# Matching a required density within crystals that contain hafnium

The task is to find, among 10 crystals that contain hafnium, one whose density equals 5.6 g/cm³ within 0.1 g/cm³. Each candidate is calculated in turn with VASP 6.6.1 at the PBE level.

Each candidate is listed with its mean atomic mass, which is known beforehand.

| candidate | mean atomic mass (u) |
|---|---|
| HfTiCo4Si4 (Cmmm) | 57.44 |
| MgHfCu2O4 (P-3m1) | 49.24 |
| Zr4Hf3In (Pmm2) | 126.90 |
| HfTiTa2N4 (Pmm2) | 80.54 |
| HfTaNb2C4 (P-6m2) | 74.16 |
| HfTiS2O2 (Cmmm) | 53.75 |
| ZrHf2Ti2N5 (Cm) | 61.40 |
| HfTiO4 (Pnc2) | 48.39 |
| Li4Hf2WMoO12 (C2) | 42.83 |
| Zr2HfSnTe8 (P2/m) | 125.04 |

In earlier results for crystals that contain hafnium, the mean atomic mass and the density mostly rise together: a higher mean atomic mass is accompanied by a higher density. The choice of candidates follows this trend.

The first crystal calculated is HfTaNb2C4, with a density of 9.1 g/cm³. Since the result is too high, a lower mean atomic mass is required. The candidate Li4Hf2WMoO12 (42.83 u) gives 5.6 g/cm³. The search is ended here, since this crystal is the one sought. It was found after two runs.